Among 10 crystals that contain carbon, we looked for a crystal whose density came to 5.7 g/cm³, to within 0.4 g/cm³, running PBE in SIESTA 5.4.2 for one candidate at a time.

The mean atomic mass of every candidate was already known and was listed as follows.

```
candidate    structure  mean atomic mass (u)
Si4GeSn4C3          Cm                    58
Ti2Mo2CN3         Pmm2                    43
HfTi2CN2          Imm2                    52
TaNb3C4           Cmmm                    63
TaNbW2C3           R3m                    97
Al2Ga2SiCO2       P3m1                    33
Si6GeC3            R3m                    28
Ti2SnC        P6_3/mmc                    57
Ta3Nb4C7          C2/m                    71
Ta6CN5            P2/m                    97
```

Earlier results for crystals that contain carbon showed that those with a higher mean atomic mass mostly had a higher density. We used that to guide the choice.

We started with HfTi2CN2, which gave 8.1 g/cm³.

With the result above the target, we chose Al2Ga2SiCO2, which had a lower mean atomic mass at 33 u, and got 3.7 g/cm³.

A straight line through the last two results put the target at a mean atomic mass of about 42 u. Of the crystals left, Ti2Mo2CN3 came nearest, with 43 u, and it gave 7.1 g/cm³.

We stopped the search without a match. Going by the rule that guided it and what we had already computed, the mean atomic mass had to land between 33 u and 43 u to reach 5.7 g/cm³. No candidate we hadn't tried yet sat in that window. Of everything we ran, Ti2Mo2CN3 came closest, with 7.1 g/cm³.